# Searching crystals that contain nitrogen for a target shear modulus

Which of 11 crystals that contain nitrogen has a shear modulus of 151.0 GPa, within 5.0 GPa? I calculate the shear modulus with PET-OMat-S in UPET 0.3.1, one candidate at a time.

I list below the formation energy of each candidate, as known from earlier calculations.

| candidate | formation energy (eV/atom) |
|---|---|
| AlIn4AsN4 (Imm2) | -0.141 |
| In2SeN (R-3m) | 0.075 |
| GeSn5N8 (R-3m) | 0.160 |
| Cu2NCl (C2) | 0.248 |
| Hf3CN2 (P-3m1) | -1.586 |
| Hf2NbCN2 (I4mm) | -1.312 |
| TiTaN2 (P-6m2) | -1.442 |
| Zr2HfTaNb2N6 (P3m1) | -1.384 |
| YSc2N3 (Pmmm) | -1.847 |
| GaBAsN (R3m) | -0.270 |
| AlInSbN (P3m1) | -0.009 |

I chose candidates with this in mind: among crystals that contain nitrogen, earlier results show that the shear modulus is mostly lower where the formation energy is higher.

The first candidate is GeSn5N8, with a shear modulus of 99.5 GPa.

The result is too low. I move to a lower formation energy and try GaBAsN (-0.270 eV/atom), which gives 92.8 GPa.

The result for GaBAsN moved away from the target, against the rule of thumb, so the formation energy is not all that counts. I continue the search. To bring the value up, I pick Hf2NbCN2, with a lower formation energy (-1.312 eV/atom), and get 148.5 GPa.

It matches the target of 151.0 GPa, so the search ends with this crystal.